For ZnCdO2 (Cm), the biaxial strain in the (001) plane is varied until the density equals 6.281 g/cm³ within 0.008 g/cm³. All runs use PET-OMat-S+D3(BJ) in UPET. Only the settings -3, -2, -1 and 0 % can be used for runs.

First, −1 % is tried, giving 6.167 g/cm³. The value so far is too low. Since stretching a crystal usually lowers its density, −3 % was run next. It gave 6.280 g/cm³. This is within the tolerance of the target, and the search ends.